Control of the biaxial strain in the (001) plane to set the minimum direct gap of Na7LiB4O10 (P1)

For Na7LiB4O10 (P1), the biaxial strain in the (001) plane required for a minimum direct gap of 3.69 eV within 0.01 eV is located by successive PBEsol runs in GPAW 26.7.0. Structural relaxation was performed with PBE before the property calculations. Calculations are available only at the following settings: -2, -1, 0, +1 and +2 %.

At +2 %, the initial calculation yields 3.58 eV. With the first result, obtained at the end of the range, lying below the target, the remaining candidates all lie on one side. +1 % follows and yields 3.62 eV. Taking the last two results as linear gives about -0.7 % for the target. The nearest available setting is -1 %, with 3.70 eV. This agrees with the target within the tolerance. The search ends after three runs.